### Determination of the strain along [010] under uniaxial stress that yields a target minimum direct gap in AlIn3N4 (Pm)

Calculations with PBEsol in SIESTA 5.4.2 are used to find the strain along [010] under uniaxial stress at which the minimum direct gap of AlIn3N4 (Pm) is 0.337 eV, within 0.006 eV. All values refer to crystal structures that had been relaxed with PBE in an earlier step. Calculations can be carried out only at -2.25, -1.5, -0.75 and 0 %.

The initial run is made at −1.5 % and yields 0.289 eV. This is too low, and a single run does not show in which direction to move. A second run is therefore made at 0 %, giving 0.350 eV. With the target between the values obtained at −1.5 % and 0 %, the next calculation is made at −0.75 %, yielding 0.321 eV. The search ends without a suitable setting. Although 0.337 eV lies between the results for the adjacent settings −0.75 % and 0 %, both fall outside the tolerance. The nearer result is that for 0 %, 0.350 eV, and a straight line between the two reaches the target at about −0.34 %.